# Searching crystals of space group Immm for a target formation energy

Using PBE+D3(BJ) in SIESTA, I calculate the formation energy of 8 crystals of space group Immm one at a time until one gives -2.47 eV/atom within 0.10 eV/atom.

For each candidate, the mean nearest-neighbour distance is available from earlier calculations:

```
candidate  mean nearest-neighbour distance (Å)
Mg3Zn2O5                                 2.110
Cs2CdClF3                                2.479
Ca2ZnF6                                  2.252
Mg6SiGe2                                 2.735
Ca2MgF6                                  2.236
K3BrCl2                                  3.143
Mg3Zn2S5                                 2.535
Mg3Zn2Se5                                2.663
```

For crystals of space group Immm, a larger mean nearest-neighbour distance has mostly gone with a higher formation energy in earlier results, and this guided my choice. The first candidate is Mg6SiGe2, with a formation energy of -0.24 eV/atom. To bring the value down, I pick Mg3Zn2O5, with a smaller mean nearest-neighbour distance (2.110 Å), and get -2.44 eV/atom. With this result, the search is complete. This is the crystal I was after.